# A target change in volume per atom among point defects in crystals that contain arsenic

The task is to find which of 16 point defects in crystals that contain arsenic has a change in volume per atom of 3.63 %, within 0.20 %. The change in volume per atom is calculated for one candidate at a time, with GFN1-xTB in tblite. Earlier calculations provide the distance to the site's neighbours for each of the candidates, which we collect in the table below.

```
candidate    crystal structure                                                               defect  mean distance to neighbours (Å)
GaAs                    Cmc2_1  Si-doped, +1% biaxial strain in the (10-10) plane, cell of 32 atoms                            2.364
GaAlAs2                     Cm                      25% Se, −0.8% biaxial strain in the (100) plane                            2.588
Al2Ga2SbAs3                 C2                                            P-doped, cell of 32 atoms                            2.398
Al2AsP                    P3m1                                           Be-doped, cell of 48 atoms                            2.307
Al5GaAs6                  Pmm2                                           Se-doped, cell of 48 atoms                            2.537
Al4AsP3                    R3m                                           Sb-doped, cell of 32 atoms                            2.573
Al4Ga2As5P                P3m1                                                             6.25% Be                            2.335
Al4In3As3P4                R3m                                           Se-doped, cell of 42 atoms                            2.485
Ga2AsP                      C2                                            C-doped, cell of 36 atoms                            2.149
AlInAsP                   P3m1                                            C-doped, cell of 36 atoms                            2.201
Al2In5AsP6                Imm2                                                               20% Sn                            2.519
Ga5InAs6                  P3m1                                           Zn-doped, cell of 48 atoms                            2.506
B5As2P3                   Imm2                                           Ge-doped, cell of 30 atoms                            2.060
Al5As3P2                   R3m                                           Zn-doped, cell of 30 atoms                            2.538
In2AsP                      Cm                                                             8.33% Sn                            2.565
In6As5N                   P31m                                           Sn-doped, cell of 36 atoms                            2.150
```

Within point defects in crystals that contain arsenic, those with a larger distance to the site's neighbours have in earlier results mostly shown a larger change in volume per atom, so the distance to the site's neighbours serves as a guide when choosing among the candidates. The search starts with Sb-doped Al4AsP3, for which the result is 0.82 %. The result is too low, so we pick GaAlAs2 with 25% Se, which has a larger distance to the site's neighbours of 2.588 Å. Its calculation gives 3.74 %. This is the crystal we were looking for, so the search ends here after two runs.